You wanted to know what pressure brings the mean nearest-neighbour distance of K2Se (antifluorite) to 3.15 Å, give or take 0.01 Å. I ran PBEsol calculations in Quantum ESPRESSO to find out. The set-up only allows runs at 0, 1, 2 and 3 GPa, so I can't check any intermediate values.

To begin with I did a run at 0 GPa and got 3.29 Å.

So far the value had come out too high. As pressure usually brings the atoms closer together, the sensible next step was 2 GPa, and that run gave 3.19 Å.

Fitting a straight line to the last two runs points to about 2.8 GPa. The run at 3 GPa, as close to that as the settings allow, gave 3.15 Å.

That falls within the tolerance, so no further runs were needed.